For NiO2 (single layer), the goal is a minimum optical phonon frequency of 523 cm⁻¹ within 1 cm⁻¹, and the biaxial strain in its plane that gives it is sought through PET-MAD-S 1.6 calculations in UPET 0.3.1. Runs are possible at -1.5, 0, +1.5 and +3 % only, so the answer has to be one of these settings.

At −1.5 %, the first run yields 533 cm⁻¹. Starting at the edge of the range produced a result that was too high. The search therefore continues on the one remaining side with 0 %, for which the calculation gives 522 cm⁻¹.

Here the target of 523 cm⁻¹ is met within the tolerance, after two runs in total. Between the runs, an interpolation places the setting for exactly 523 cm⁻¹ near −0.14 %.